The aim is to identify which of 9 crystals of space group P3m1 has a Young's modulus of 166.60 GPa, to within 3.00 GPa. The Young's modulus is calculated with PBEsol in VASP, one candidate at a time. The following table lists the volume per atom of the candidates, taken from earlier calculations.

```
candidate   volume per atom (Å³)
MgZn2Se3                   23.62
GaIn5SbP5                  25.90
InB2AsP2                   16.12
Ge2SnS3                    20.72
GaAuPdSn                   19.20
CuAgRu                     13.84
Al3Ga3AsP5                 20.68
Cd3Hg3Se5S                 28.06
LaYTe3                     33.64
```

As earlier results for crystals of space group P3m1 show, those with a larger volume per atom mostly have a lower Young's modulus, and this relationship informs the order in which candidates are examined.

The calculation for Cd3Hg3Se5S, taken first, gives 39.62 GPa.

To raise the result, a candidate with a smaller volume per atom is selected, namely CuAgRu (13.84 Å³). It yields 166.55 GPa.

With this result, the crystal sought has been found, the target of 166.60 GPa having been met after two runs.